Among 12 crystals of four elements, a crystal with a density of 6.3 g/cm³ within 0.2 g/cm³ is sought. The density is obtained for one candidate after another from PBE+D3(BJ) calculations in VASP.

For all candidates, the mean atomic mass is available in advance, as given in the following table.

| candidate | structure | mean atomic mass (u) |
|---|---|---|
| VGaSe2S2 | P2/m | 57.12 |
| As2SeSBr2 | P2_1/m | 70.11 |
| BiSbSeS2 | R3m | 94.77 |
| NaLiNbS2 | P3m1 | 37.39 |
| TiSn2Se3S3 | R3 | 68.71 |
| ZrHf2Te2Se4 | C2/m | 113.25 |
| HfW3Te3Se5 | Pm | 125.64 |
| WMoTe2Se2 | Pm | 115.49 |
| ReMoSeS3 | Pmn2_1 | 76.22 |
| Zn2Cd3Sn3O8 | P4mm | 59.51 |
| W2Mo2Se3S5 | P3m1 | 79.73 |
| Nb2Mo2SeS7 | P3m1 | 56.76 |

Earlier results for crystals of four elements show that those with a higher mean atomic mass mostly have a higher density. This guides the choice of the next candidate.

The initial candidate is ZrHf2Te2Se4, which gives 7.2 g/cm³. Since the result exceeds the target, the next candidate should have a lower mean atomic mass. This is BiSbSeS2 (94.77 u), which gives 6.2 g/cm³. This crystal matches the target of 6.3 g/cm³ within the tolerance. The search ends after two runs.